The lattice parameter c of GeSnO4 (I4_1md) should come to 6.0570 Å, within 0.0060 Å. The question is which share of Ge replaced by Si achieves this. Runs with rigid-ion Morse in LAMMPS 22 Jul 2025 are used to find out. The search is limited to 0, 25, 50, 75 and 100 %. Runs cannot be made at any other setting.

First run: at 100 %, the value is 5.9277 Å. The first run used the setting at one end of the range. Its value was too low. Only settings on one side remain. The next run uses 75 %. It gives 5.9608 Å. A linear estimate from the last two runs points to about 2 %. The closest setting that can be used is 0 %. The result there is 6.0544 Å. The target is met. The search ends here, after three runs.